**Searching among crystals of two elements for a chosen density**

Calculations with PBE in VASP 6.6.1 are used to identify which of 15 crystals of two elements reaches a density of 9.5 g/cm³, within 0.5 g/cm³. The candidates are treated one at a time. The candidates are listed below together with their mean atomic mass, which is known beforehand.

```
candidate,mean atomic mass (u)
NiCu3 (P3m1),62
HfN (Amm2),96
K3H (I4/mmm),30
Ta3H2 (R-3c),109
NiSb (rock salt),90
NaH (C2/m),12
Be2Se (F-43m),32
AgRh4 (P-43m),104
NbAs (P6/mmm),84
TiC (P4/mmm),30
GaS3 (Cu3Au type),41
SiB2 (R3m),17
BF (CsCl type),15
Al2Cu (P-62m),39
PdGe (zinc blende),90
```

Among crystals of two elements, previous calculations indicate that a higher mean atomic mass usually goes with a higher density. This trend informs which candidate to examine next.

Beginning with BF, the density is found to be 2.3 g/cm³. Since the value is too low, the next candidate should have a higher mean atomic mass. NbAs, with 84 u, gives 7.1 g/cm³. With the value below the target, AgRh4 is chosen for its higher mean atomic mass of 104 u. Its result is 9.2 g/cm³. With this value close to 9.5 g/cm³, the search has found its crystal after three runs.